Matching a wanted density within crystals that contain zirconium

Which of these 11 crystals that contain zirconium comes to a density of 6.33 g/cm³, within 0.10 g/cm³? Each is calculated in turn with LDA using VASP 6.6.1.

The candidates and their known mean atomic masses are as follows.

```json
[
  {"candidate": "KSrZrNbO6", "structure": "F-43m", "mean atomic mass (u)": 40.7},
  {"candidate": "Zr2CN", "structure": "Pnnm", "mean atomic mass (u)": 52.1},
  {"candidate": "Zr2TiSiO8", "structure": "Pmm2", "mean atomic mass (u)": 32.2},
  {"candidate": "ZrPtSi2", "structure": "Pmma", "mean atomic mass (u)": 85.6},
  {"candidate": "ZrHfV2Si4", "structure": "Pm", "mean atomic mass (u)": 60.5},
  {"candidate": "ZrHf2Se5S", "structure": "P3m1", "mean atomic mass (u)": 97.2},
  {"candidate": "ZrTiMo2N4", "structure": "Pmm2", "mean atomic mass (u)": 48.4},
  {"candidate": "ZrTe", "structure": "NiAs type", "mean atomic mass (u)": 109.4},
  {"candidate": "ZrHf2Pb3O9", "structure": "P4/mmm", "mean atomic mass (u)": 80.9},
  {"candidate": "Ba2ZrTiO6", "structure": "P4/mmm", "mean atomic mass (u)": 51.0},
  {"candidate": "ZrO2", "structure": "fluorite", "mean atomic mass (u)": 41.1}
]
```

For crystals that contain zirconium, previous calculations show a trend: the mean atomic mass and the density mostly rise together. A higher mean atomic mass therefore suggests a higher density. The first candidate is ZrTiMo2N4, with a density of 8.05 g/cm³. The last value is too high. A lower mean atomic mass points to Zr2TiSiO8, at 32.2 u, which gives 5.32 g/cm³. A straight line through the last two results puts the target at a mean atomic mass of about 38.2 u. Of the remaining candidates, KSrZrNbO6 comes nearest, with 40.7 u, and it gives 5.09 g/cm³. Against the rule of thumb, KSrZrNbO6 lies further from the target. Other factors than the mean atomic mass play a part, and we go on. To raise the result, we choose ZrO2, whose mean atomic mass of 41.1 u is higher. The calculation gives 6.42 g/cm³. This crystal is therefore the one sought, and the search ends after four runs.